Density of crystals of space group C2/c: screening for a target value

Task: among 14 crystals of space group C2/c, find one with a density of 10.3 g/cm³ ± 0.3 g/cm³. Candidates are calculated one by one with LDA in SIESTA 5.4.2. For every candidate the mean atomic mass is known beforehand. It is given below.

| candidate | mean atomic mass (u) |
|---|---|
| Ca2In2O5 | 43.31 |
| Nb2O5 | 37.97 |
| HfTi2N3 | 52.71 |
| SbO2 | 51.25 |
| NaMgBO3 | 17.68 |
| TiTaNbN3 | 60.62 |
| Cd2HgF6 | 59.93 |
| PdP2 | 56.12 |
| MgGeO3 | 28.99 |
| ZrH4 | 19.05 |
| LiAgPtH2 | 62.38 |
| YTaO4 | 55.64 |
| AuSb4 | 136.80 |
| V2O5 | 25.98 |

Earlier results for crystals of space group C2/c show that those with a higher mean atomic mass mostly have a higher density. This trend, which holds for crystals of space group C2/c, was used to guide the choice.

The search begins with MgGeO3, which gives 4.5 g/cm³. The value falls short of the target. A higher mean atomic mass is chosen, that of LiAgPtH2 (62.38 u), giving 10.1 g/cm³. The crystal sought is therefore this one. No further candidates were examined.